Here is how I found the share of Li replaced by Na at which LiF (rock salt) has a band gap of 6.70 eV, to within 0.10 eV. All runs were done with PBEsol in VASP. Bear in mind that the calculations can be set up at 0, 33.3, 66.7 and 100 % and at no other settings.

The first run, at 0 %, gave 9.09 eV. Because the run at the end of the range already gave too high a value, the remaining candidates all lay on one side of it. Of those, 33.3 % was next, and it gave 7.47 eV. The change was in the right direction, only too small, so I moved further to 66.7 %. That gave 6.63 eV. Since this lies within the tolerance, the search was complete after three runs.